# Share of Ru replaced by Ir and the density of RuSe2 (Pa-3)

The aim is to find the share of Ru replaced by Ir at which RuSe2 (Pa-3) has a density of 9.834 g/cm³ within 0.100 g/cm³, using MACE-MPA-0 calculations in MACE 0.3.16. Runs are available only at 0, 25, 50, 75 and 100 %.

The first run, at 100 %, gives 10.391 g/cm³. A run at one limit of the range gave a value that is too high. The search can only move inward from there. Next comes 75 %, with a result of 9.818 g/cm³. This meets the target of 9.834 g/cm³ within the allowed deviation. No further runs are needed. Interpolation gives about 75.7 % as the setting for exactly 9.834 g/cm³.